## Crystals of space group I-43m with a specified formation energy

The task is to find, among 10 crystals of space group I-43m, one with a formation energy within 0.070 eV/atom of −2.403 eV/atom. Each candidate requires a separate MACE-MPA-0 calculation in MACE. Known volume per atom of the candidates (earlier calculations):

```
candidate  volume per atom (Å³)
TaTl3Se4                  31.24
Eu3Sb5O12                 16.61
Lu3Sb5O12                 15.59
Eu3In4Pt4                 25.55
La3Sb5O12                 18.17
Eu3In4Pd4                 25.53
TaTl3S4                   29.22
Na3SbS4                   24.05
Li3SbS4                   19.82
Cu3SbS4                   17.72
```

The choice is guided by earlier results for crystals of space group I-43m, in which a larger volume per atom was mostly accompanied by a higher formation energy.

Calculation begins with Eu3In4Pd4, which gives −0.600 eV/atom. Since the value lies above the target, Lu3Sb5O12 is chosen for its smaller volume per atom of 15.59 Å³. It yields −2.424 eV/atom. The tolerance is met, and this crystal is the one looked for. The search took two runs.